## Determination of the share of Se replaced by Te at which CaSe (rock salt) attains a target volume per atom

For CaSe (rock salt), the share of Se replaced by Te giving a volume per atom of 30.9 Å³, with a tolerance of 0.3 Å³, was searched for. The calculations were carried out at the PBEsol level using Quantum ESPRESSO 7.5. For this search, computations are limited to the settings 0, 25, 50, 75 and 100 %.

The first run, at 0 %, gave 25.3 Å³.

A value below the target was obtained in the first run, which used a setting at one end of the range. The search is therefore continued on the one remaining side, with 25 %. The result is 26.8 Å³.

Drawing a straight line through the last two points yields about 93 % for the target. The next run was therefore performed at 100 %, giving 31.1 Å³.

The tolerance is met, and the search is concluded with three runs in total.